For Mg4Zn3O7 (R-3m), which biaxial strain in the (0001) plane brings the minimum direct gap to 2.621 eV, within 0.008 eV? We calculate it with r2SCAN, using the unnamed code. The available runs are at -1.2, 0, +1.2 and +2.4 % only.

The first calculation is at 0 %, and it gives 2.672 eV. That is too high. One run does not tell us which way to go, so we try −1.2 % next and get 2.719 eV.

Fit a straight line to the last two results and the target lands at roughly +1.3 %. At +1.2 %, the nearest setting, we get 2.619 eV. The result matches 2.621 eV within the tolerance, which ends the search after three runs.

All the runs so far appear below, from first to last.

```
strain (%)  minimum direct gap (eV)
0                             2.672
−1.2                          2.719
1.2                           2.619
```